### Progress on matching a set mean nearest-neighbour distance among crystals that contain hafnium

The question for this part of the work was which of 11 crystals that contain hafnium reaches a mean nearest-neighbour distance of 2.7441 Å, within 0.0200 Å. We answered it with PBEsol calculations in Quantum ESPRESSO 7.5, one candidate after another.

The mean atomic mass of every candidate is already known and is listed in the table below.

| candidate | structure | mean atomic mass (u) |
|---|---|---|
| HfMo2SiO8 | I-4 | 43.9 |
| Hf2MoCN2 | P3m1 | 82.2 |
| Hf5TiSi4 | P4/m | 105.3 |
| Hf2NiRu | P4/mmm | 129.2 |
| HfCu2Si2 | I4/mmm | 72.4 |
| ZrHf2AsC | R3m | 107.0 |
| HfSnPb2O6 | P4mm | 80.8 |
| BaCaHf2O6 | I-42m | 63.0 |
| ZrHfO4 | Pnc2 | 55.6 |
| Hf3TiO8 | Pm-3m | 59.3 |
| HfTi2Pb3O9 | P4/mmm | 69.3 |

The selection was guided by the trend seen earlier for crystals that contain hafnium, in which a higher mean atomic mass mostly comes with a larger mean nearest-neighbour distance.

For HfSnPb2O6, the first candidate, the mean nearest-neighbour distance turned out to be 2.1396 Å. The result was too low. We therefore chose a candidate with a higher mean atomic mass, ZrHf2AsC with 107.0 u, and obtained 2.4465 Å. That was lower than wanted, so the search continued with Hf2NiRu, which has a higher mean atomic mass at 129.2 u. Its result was 2.7429 Å. The search therefore stopped with this crystal as the one being looked for.